I search 10 films that contain aluminium for an electron affinity of 3.312 eV ± 0.050 eV, calculating one candidate after another with PBE in VASP 6.6.1. Structures had been relaxed with PBEsol prior to these runs. For each candidate, the band gap is already known from earlier calculations:

\begin{tabular}{lrrr}
\hline
candidate & crystal structure & film & band gap (eV) \\
\hline
ScZnAlO4(11-20) & R3m & 4.9 Å & 2.5 \\
Al2GaInP4(11-20) & R3m & 9.8 Å & 1.0 \\
AlTlSeS(11-20) & R3m & 5.5 Å & 2.1 \\
AlH3(11-20) & R-3c & 4.4 Å & 3.1 \\
AlB2Sb2As(11-20) & P3m1 & 3.8 Å & 1.0 \\
AlTlAsP(11-20) & P3m1 & 8.2 Å & 1.2 \\
AlIn3N4(10-10) & – & 12 Å, Al at the surface & 0.5 \\
AlInAs2(11-20) & R3m & 4.2 Å & 1.7 \\
Al2SiGeO7(010) & Cm & 3.9 Å & 1.2 \\
AlIn2Sb2P(010) & Imm2 & 11.0 Å & 0.3 \\
\hline
\end{tabular}

Guide for the choice: in earlier results for films that contain aluminium, crystals with a larger band gap have mostly had a smaller electron affinity.

1. The first candidate is Al2SiGeO7(010), and its electron affinity comes out as 4.514 eV.
2. Too high. I pick AlH3(11-20), with a larger band gap of 3.1 eV, and get 3.344 eV.

This crystal meets the target, which ends the search after two runs.